Out of 14 crystals of three elements, one with a mean nearest-neighbour distance of 2.85 Å is sought, within 0.03 Å. Each candidate is calculated in turn with PBE+D3 in CP2K.

The table below gives the mean atomic mass of each candidate, known in advance.

```
candidate     structure  mean atomic mass (u)
Al2SbP            P-4m2                  51.7
GaIn2N3            P3m1                  56.9
Sb2TeSe2           R-3m                 105.8
NaLiS      half-Heusler                  20.7
In5AsP4             R3m                  77.3
CaMgO2           P4/mmm                  24.1
HgCdTe2            P3m1                 142.1
LaGaO3             Imma                  51.3
Zn2TeS              R3m                  72.6
GeSn3Te8           P2/m                 120.8
CuBiS2             Amm2                  84.2
Al4SbAs3           P3m1                  56.8
ZnSn3O4            Amm2                  60.7
GaBAs2             P3m1                  57.6
```

For crystals of three elements, earlier results show that the mean nearest-neighbour distance is mostly larger where the mean atomic mass is higher. This helps in choosing which candidate to try.

LaGaO3 is calculated first. The result is 2.08 Å. Too low. The search moves to a higher mean atomic mass and takes HgCdTe2 (142.1 u). Its result is 2.84 Å. That settles it: this is the crystal that was looked for.